# The band gap of MgO (wurtzite) as a function of biaxial strain in the (0001) plane: search for the target value

At which biaxial strain in the (0001) plane does the band gap of MgO (wurtzite) come to 5.46 eV, within 0.01 eV? This is answered by G0W0@PBE calculations carried out in VASP. Structures relaxed beforehand with PBE were used. Results can be obtained at 0, +0.75, +1.5 and +2.25 % and at no intermediate or additional settings.

The calculation at 0 % yields 5.56 eV. The opening run at the outermost setting gave too high a value. The search was accordingly continued on the only side left, with +1.5 %, for which 5.37 eV was obtained. From a straight line through the last two results, the target is expected at about +0.79 %. The run at +0.75 %, the nearest possible, gives 5.46 eV. With this, 5.46 eV is matched within the tolerance after three runs, and the search is closed.